### Matching a required formation energy among crystals of space group I-4m2

Among 11 crystals of space group I-4m2, one with a formation energy of −0.72 eV/atom to within 0.10 eV/atom is sought. Each candidate in turn is calculated with optB88-vdW in SIESTA 5.4.2. Below, each candidate is listed with its mean atomic mass, which is already known.

```json
[
  {"candidate": "Al3BiSb2", "mean atomic mass (u)": 88.9},
  {"candidate": "MgZn2Se2S", "mean atomic mass (u)": 57.5},
  {"candidate": "Zn2CdSe2S", "mean atomic mass (u)": 72.2},
  {"candidate": "Cd3Se2S", "mean atomic mass (u)": 87.9},
  {"candidate": "Mg3Se2S", "mean atomic mass (u)": 43.8},
  {"candidate": "Hf2SiGeO8", "mean atomic mass (u)": 48.8},
  {"candidate": "SnSb", "mean atomic mass (u)": 120.2},
  {"candidate": "AlGa2SbAs2", "mean atomic mass (u)": 73.0},
  {"candidate": "GaInAsP", "mean atomic mass (u)": 72.6},
  {"candidate": "Al3Sb2As", "mean atomic mass (u)": 66.6},
  {"candidate": "ZrHfSiGeO8", "mean atomic mass (u)": 41.5}
]
```

Previous results for crystals of space group I-4m2 show mean atomic mass and formation energy rising mostly together, those with a higher mean atomic mass having a higher formation energy. This guides the selection.

First, Hf2SiGeO8 is calculated. Its formation energy comes out as −3.14 eV/atom. To raise the value, a crystal with a higher mean atomic mass is needed. Al3BiSb2, with 88.9 u, gives −0.18 eV/atom. A straight line through the last two results suggests a mean atomic mass near 81.6 u. Cd3Se2S, at 87.9 u, is the nearest remaining candidate and yields −0.67 eV/atom. The result agrees with −0.72 eV/atom within the tolerance, which identifies this crystal as the one sought.